We look for a crystal with a band gap of 0.85 eV within 0.07 eV among 10 crystals that contain tellurium. Each candidate gets its own HSE06 calculation in VASP 6.6.1. A relaxation with r2SCAN provides the crystal structures used here. The mean atomic mass is known beforehand for every candidate, as the table shows.

\begin{tabular}{lrr}
\hline
candidate & structure & mean atomic mass (u) \\
\hline
Hg6Te5Se & Cmmm & 160.0 \\
LaScCu2Te2O2 & P4mm & 74.8 \\
PtTe & NiAs type & 161.3 \\
ZrRuTe & half-Heusler & 106.6 \\
ZrPdTe4 & P-3m1 & 118.0 \\
Ge6Te2Se3S & C2/m & 80.0 \\
ZnCd2Te3 & P3m1 & 112.2 \\
HgPbTe2 & P4/mmm & 165.7 \\
K2TeO3 & P-3 & 42.3 \\
CdSn3Te4 & P4/mmm & 122.4 \\
\hline
\end{tabular}

For crystals that contain tellurium, earlier results link a higher mean atomic mass mostly to a smaller band gap. We pick candidates with this in mind. First we compute ZrRuTe and find a band gap of 1.74 eV. Since the value is too high, we choose CdSn3Te4, with a higher mean atomic mass of 122.4 u, and obtain 0.00 eV. Fitting a straight line to the last two results places the target at a mean atomic mass of about 114.7 u. ZnCd2Te3, at 112.2 u, is the closest of those left, and its result is 1.57 eV. A linear estimate from the last two results suggests a mean atomic mass of roughly 116.9 u. The closest remaining candidate is ZrPdTe4 (118.0 u), which yields 0.00 eV. To meet the target of 0.85 eV, the wanted crystal should have a mean atomic mass between 112.2 u and 118.0 u, as the rule and the results so far indicate. No candidate that remains untried lies there. The search ends with ZnCd2Te3 nearest, at 1.57 eV.